### Screening crystals of space group P3m1 that contain tellurium by effective electron mass

Among 12 crystals of space group P3m1 that contain tellurium, we look for one with an effective electron mass of 0.052 mₑ ± 0.007 mₑ. Candidates are calculated one by one with r2SCAN in the unnamed plane-wave code.

Earlier calculations give the minimum direct gap of each candidate:

| candidate | minimum direct gap (eV) |
|---|---|
| ZnCdHgTe3 | 0.488 |
| ZnPbTeSe | 1.427 |
| MgZnHgTe3 | 0.760 |
| Mg3Te2Se | 2.522 |
| Pb6TeSe5 | 1.160 |
| Zn2Cd2Te3Se | 0.651 |
| Mg2Cd2TeS3 | 0.843 |
| MgZnCdTe3 | 1.550 |
| MgHgTe2 | 0.617 |
| Zn3Te2S | 0.862 |
| Mg2ZnCdTe4 | 1.651 |
| Zn6TeSe5 | 0.997 |

Earlier calculations on crystals of space group P3m1 that contain tellurium show minimum direct gaps and effective electron masses rising mostly together: a larger minimum direct gap tends to come with a larger effective electron mass. The search relies on this. The search starts with Pb6TeSe5, which yields 0.248 mₑ. The last result is above the target, so ZnCdHgTe3 follows, whose minimum direct gap of 0.488 eV is smaller. It yields 0.048 mₑ. This is the crystal the search was looking for. It took two runs.